The aim is to find the biaxial strain in the (111) plane at which the density of CaS (rock salt) reaches 2.61 g/cm³, to within 0.01 g/cm³. Calculations with PBE in SIESTA are used for this. The choice of setting is confined to -1.2, 0, +1.2 and +2.4 %.

First run: 2.56 g/cm³ at 0 %.

The value so far is too low. Since stretching a crystal usually lowers its density, the next setting is -1.2 %, which gives 2.60 g/cm³.

The result is close enough to the target, and no further runs are needed.